For LiInPI (R3m), the pressure is sought at which the mean nearest-neighbour distance equals 2.6689 Å within a tolerance of 0.0010 Å. The mean nearest-neighbour distance is calculated with PBEsol using VASP. Calculations are available only at 0, 0.5, 1 and 2 GPa.

The first run, at 0 GPa, gives 2.6961 Å.

So far the result is too high. It is known that pressure usually brings the atoms closer together. The search therefore moves to 1 GPa, and the result there is 2.6887 Å.

The result approached the target without reaching it, so the search continues in the same direction. At 2 GPa the value is 2.6696 Å.

With this result inside the tolerance, the search is complete after three runs.